I looked for one of 10 crystals that contain ruthenium with a net spin moment per atom of 0.96 μB within 0.04 μB, calculating the candidates one by one with r2SCAN in the unnamed code. Bear in mind that the structures were relaxed with a different method, PBEsol, before these runs. Here are the densities of states near the Fermi level of the candidates, as known from previous calculations:

\begin{tabular}{lrr}
\hline
candidate & structure & DOS within 0.2 eV of the Fermi level (states/eV per atom) \\
\hline
CoRuSi2 & P2\_1 & 0.07 \\
CrRu3Si4 & R3 & 0.31 \\
Ni6PtRu & Pmm2 & 1.18 \\
Fe2NiRu & P4/mmm & 1.21 \\
SrRu2PbO6 & I-42m & 0.27 \\
CaRuO3 & cubic perovskite & 0.21 \\
Mn2CoRuGe2 & P-6m2 & 0.56 \\
SrRuS3 & Imma & 0.49 \\
CoRu & Pm & 1.19 \\
Co3RuSi4 & R3 & 0.38 \\
\hline
\end{tabular}

Earlier results for crystals that contain ruthenium show that those with a higher density of states near the Fermi level mostly have a larger net spin moment per atom, and I used that to guide the choice. Ni6PtRu was calculated first and gave a net spin moment per atom of 0.84 μB. Too low, so I moved to a crystal with a higher density of states near the Fermi level, namely Fe2NiRu (1.21 states/eV per atom), which gave 1.87 μB. Being above the target, this pointed towards a lower density of states near the Fermi level, so I took CoRu next, with a density of states near the Fermi level of 1.19 states/eV per atom, and got 0.95 μB. This crystal fits the target, so no further candidates needed checking.